### Ionisation energy as a selection criterion for films that contain germanium

Candidates are drawn from 14 films that contain germanium, and for each in turn the ionisation energy is calculated with HSE06 in the unnamed code. The aim is a value of 7.0 eV, within 0.1 eV.

For each candidate, the band gap has already been calculated. The values are as follows.

```
candidate          crystal structure    film  band gap (eV)
Cu2GeSe2S(100)                Cmc2_1   5.8 Å           1.87
Zn2GeSnAs4(100)                  I-4  14.4 Å           0.87
Ag2GeTeS2(010)                  Imm2  17.8 Å           1.08
ZnGeO3(100)                     Pnma   5.1 Å           3.14
GeN2(001)                       Pa-3   7.0 Å           2.18
K2Ge2Pb2O7(10-10)                P-3  15.0 Å           3.80
In2GeTe(110)                   I-42d   6.8 Å           0.87
MgGeO3(10-11)                    R-3   8.2 Å           4.17
GeSn4Te5(100)                     I4   4.9 Å           0.86
CdGeN2(010)                   Pna2_1   6.9 Å           2.15
MgAg2GeTe4(100)                I-42m  12.7 Å           0.96
ZrGe2O6(10-11)                 P-31m  12.4 Å           5.02
Ga2GeTe(110)                   I-42d  12.6 Å           1.12
Ca2Ge3O8(110)                   C2/m   5.1 Å           4.87
```

Within films that contain germanium, earlier work shows that a higher ionisation energy is mostly found together with a larger band gap, and candidates are chosen accordingly.

The first candidate is Zn2GeSnAs4(100), with an ionisation energy of 5.4 eV. With the result below the target, K2Ge2Pb2O7(10-10) follows, having a band gap of 3.80 eV, which is larger. Its result is 5.6 eV. The value lies below the target, so ZrGe2O6(10-11), whose band gap of 5.02 eV is larger, is calculated next, giving 8.2 eV. Drawing a straight line through the two latest results gives a band gap of roughly 4.46 eV. MgGeO3(10-11), with 4.17 eV, is nearest among those remaining and returns 7.0 eV. This crystal meets the target within the tolerance and is the one sought, found after four runs.